### Finding the biaxial strain in the (100) plane at which Cu2CN2 (I4/mmm) reaches a target density

The task is to tune the biaxial strain in the (100) plane for Cu2CN2 (I4/mmm) until its density is 4.718 g/cm³, give or take 0.004 g/cm³. Each run is a PBEsol calculation in VASP. Only -2.25, -1.5, -0.75 and 0 % can be used as settings.

We start at 0 %. The result is 4.666 g/cm³.

So far the value is too low. Physics helps here: stretching a crystal usually lowers its density. The next run therefore uses −0.75 % and gives 4.692 g/cm³.

The linear estimate from the last two runs is about −1.50 %. We take −1.5 %, the closest available setting. The result is 4.718 g/cm³.

The target of 4.718 g/cm³ is met at −1.5 %, with 4.718 g/cm³.